Among 9 crystals of space group P4mm, we seek one whose elastic constant C33 is 230.52 GPa within 5.00 GPa, calculating candidates one by one with PET-OMat-S in UPET. For each candidate the volume per atom has been computed before, and the results are set out here.

| candidate | volume per atom (Å³) |
|---|---|
| Mn2Ni3Pd3 | 13.2 |
| TiCoAg2 | 15.8 |
| Al2CoNi2Pt | 12.4 |
| HfTaNb2N4 | 11.1 |
| MnCr3GaIn | 13.5 |
| Ti2TaAl11Ni2 | 15.0 |
| BaIn2Si2 | 32.6 |
| AlGaInN3 | 11.3 |
| TiAlCoCu | 13.1 |

Which candidate to try is decided with reference to crystals of space group P4mm, for which earlier work shows that a larger volume per atom is mostly accompanied by a lower elastic constant C33.

1. Starting with HfTaNb2N4, one obtains an elastic constant C33 of 455.69 GPa.
2. As the result exceeds the target, the next candidate should have a larger volume per atom. BaIn2Si2, with 32.6 Å³, yields 49.14 GPa.
3. To raise the result, a candidate with a smaller volume per atom is needed, and TiCoAg2 (15.8 Å³) is calculated next, giving 116.27 GPa.
4. The next candidate, AlGaInN3, has a smaller volume per atom, namely 11.3 Å³, since the last result was too low. Its value is 230.35 GPa.

As the value lies within the tolerance of the target, this crystal is the one sought, found after four runs.